**Tuning the band gap of MgSiO3 (C2/m) by strain along [010] under uniaxial stress**

At which strain along [010] under uniaxial stress does the band gap of MgSiO3 (C2/m) reach 4.168 eV, within 0.010 eV? Calculations with PBEsol in VASP 6.6.1 answer this. The geometries come from an earlier relaxation with PBE. Calculations can be done at 0, +0.75, +1.5 and +2.25 % and at no other setting.

At 0 %, the first run gives 4.342 eV. A value that is too high at the outermost setting leaves a single direction open. The search therefore continues with +1.5 % and obtains 4.168 eV. The result lies close enough to 4.168 eV, so the search stops after two runs.